We have been determining, by calculation with PBEsol in the unnamed plane-wave code, which biaxial strain in the (001) plane gives ZrTiPb2O6 (P4mm) a mean nearest-neighbour distance of 2.0521 Å to within 0.0020 Å. The calculations could only be carried out at -2.4, -1.2, 0, +1.2 and +2.4 %, so the answer has to be read from these settings.

Our starting point was 0 %, where the calculation gave 2.0622 Å. The value obtained so far was too high, and since stretching a crystal usually moves its atoms apart, the search moved to −1.2 %, which gave 2.0515 Å. This lies within the tolerance, so the search ended here after two runs.